### Strain along [100] under uniaxial stress required for a specified volume per atom in WMoO6 (P2_1)

Target: a volume per atom of 13.86 Å³ for WMoO6 (P2_1), tolerance 0.01 Å³. Variable: strain along [100] under uniaxial stress. Calculations: r2SCAN in VASP. The set of permitted settings is 0, +0.75, +1.5 and +2.25 %. Runs outside this set are not possible.

Run 1 at +0.75 %: 13.78 Å³.

The current value is too low. Since stretching a crystal usually gives it more volume, the next run uses +2.25 %. It gives 13.86 Å³. This meets the target. Final setting: +2.25 %. Final value: 13.86 Å³. Runs used: two runs.